Using VASP with PBE, we locate the strain along [100] under uniaxial stress at which Re3B (Cmcm) reaches a mean nearest-neighbour distance of 2.233 Å to within 0.001 Å. The available settings are limited to -2.4, -1.6, -0.8 and 0 %.

At -2.4 %, the first calculation yields 2.226 Å. We know that stretching a crystal usually moves its atoms apart. As the present value is too low, the search continues with -1.6 % and obtains 2.229 Å. From a straight line through the two most recent runs, the target lies at roughly -0.53 %. At -0.8 %, the closest available setting, we find 2.232 Å. The result meets the target of 2.233 Å within the tolerance, so the search stops after three runs.